This search looks for the biaxial strain in the (0001) plane at which the in-plane stress of Ga5As4P (R3m) hits 0.6 GPa to within 0.1 GPa, using SevenNet-l3i5 as implemented in SevenNet. The setup allows runs at -1, -0.5, +0.5 and +1 % and at nothing in between.

A first calculation at −0.5 % yields −0.7 GPa. The value so far is too low. Since more stretching needs more tensile stress, the next setting to try is +0.5 %, which gives 0.6 GPa. This is within the tolerance, and the search is complete after two runs.